# Screening crystals of three elements by net spin moment per atom

Which of 11 crystals of three elements has a net spin moment per atom of 0.331 μB, within 0.050 μB? We calculate the net spin moment per atom with revPBE in GPAW 26.7.0, one candidate after another. The calculations start from crystal structures relaxed with PBE. Earlier calculations give the density of states near the Fermi level of each candidate, as the following table lists.

```
candidate,DOS within 0.2 eV of the Fermi level (states/eV per atom)
Co2AgRh (P3m1),0.78
FeCo2Ni (P4mm),0.83
Co2AgRu (P3m1),0.96
Fe2CoSi (P4/mmm),0.81
VBO3 (R-3c),0.41
MnCoPd2 (Pmmm),0.81
InCo2Sb (P-6m2),0.77
BiFeO3 (R3c),0.60
MnFeNi2 (P4/mmm),0.76
Fe3CoB4 (Pm),0.68
Hf2CrN3 (P-3m1),0.32
```

The choice follows a trend from earlier results for crystals of three elements: where the density of states near the Fermi level is higher, the net spin moment per atom is mostly larger as well.

We begin with Co2AgRh, which gives 0.984 μB.

We continue with BiFeO3, whose density of states near the Fermi level is lower at 0.60 states/eV per atom, because the last result is too high. This yields 0.781 μB.

The result is too high. A lower density of states near the Fermi level points to VBO3, with 0.41 states/eV per atom, and the calculation gives 0.400 μB.

A linear estimate from the last two results places the target near a density of states near the Fermi level of 0.38 states/eV per atom. The nearest remaining candidate is Hf2CrN3 (0.32 states/eV per atom), which yields 0.326 μB.

This crystal is the one the search looks for, so it ends here.